Which share of S replaced by Se gives PbS2 (Fd-3m) the mean nearest-neighbour distance we want?

For PbS2 (Fd-3m), which share of S replaced by Se gives a mean nearest-neighbour distance of 2.82 Å, within 0.01 Å? I find out by running r2SCAN calculations in the unnamed code. You can choose among 0, 37.5, 62.5, 75 and 100 %, since these are the settings at which runs can be done.

I begin with 75 %, which yields 2.77 Å. This is too low, and one run does not tell me which way to go. So I make a second run at 100 %, which gives 2.83 Å. That is close enough to 2.82 Å, and the search ends. Between the runs, an interpolation puts the exact value of 2.82 Å at about 95.8 %.